Worked example: searching crystals of space group P3m1 that contain phosphorus for a given band gap

The task is to find, among 10 crystals of space group P3m1 that contain phosphorus, a crystal whose band gap is 2.4 eV within 0.1 eV. Each candidate is computed in turn with TASK in VASP. Before these calculations, all structures were relaxed with a different method, r2SCAN. The mean atomic mass of each candidate is already known and listed below.

```
candidate,mean atomic mass (u)
AlGa2P3,43
Al6As5P,47
GaB2P3,31
Ga2InBi2P,117
In6As5P,91
AlGa5As2P4,54
Ga2InAs2P,73
Al5GaP6,33
AlIn2AsP2,66
Ga2InSb2P,88
```

For crystals of space group P3m1 that contain phosphorus, a higher mean atomic mass mostly goes with a smaller band gap, as earlier results show. We use this to choose.

To start, we take Ga2InAs2P, which gives 1.1 eV.

Too low, then. Next is AlGa2P3, whose mean atomic mass of 43 u is lower, and it yields 2.5 eV.

With this crystal the search ends after two runs.